**Zn4SiGeSn2O12 (R3): search over pressure for a target minimum direct gap**

Goal: a minimum direct gap of 3.661 eV for Zn4SiGeSn2O12 (R3), within 0.050 eV, by tuning the pressure. Calculations: HSE06@PBE in GPAW. Geometries: relaxed earlier with PBE, then kept fixed for these calculations. I can only run the calculations at 0, 2.5, 5 and 10 GPa.

The first run, at 0 GPa, gives 3.273 eV. My starting point was already at the end of the range, and the result there was too low. That leaves only one direction to go, so the next run was 5 GPa, which gave 3.549 eV. Still short of the target after a step the right way. I tried 10 GPa, further on: 3.800 eV. Neither 5 GPa nor 10 GPa gets within tolerance of the target, although 3.661 eV lies between their results and they are adjacent settings. I note 5 GPa as the closest, with 3.549 eV. A straight line through both results crosses 3.661 eV at about 7.2 GPa.